## Biaxial strain in its plane as a control on the band gap of InSbTe3 (single layer)

Using PBEsol in FLEUR, we look for the biaxial strain in its plane that brings the band gap of InSbTe3 (single layer) to 0.207 eV, within 0.010 eV. Runs are available at -2, -1, 0, +1 and +2 % and at no other setting, so the answer must be one of these.

A first calculation at 0 % gives 0.264 eV. The result is above the target. To find the direction, we run at +2 % as well, and obtain 0.381 eV. The last two runs, joined by a straight line, put the target at about -1.0 %. We take -1 % as the nearest setting and find 0.210 eV. This is within the tolerance, so the search stops here.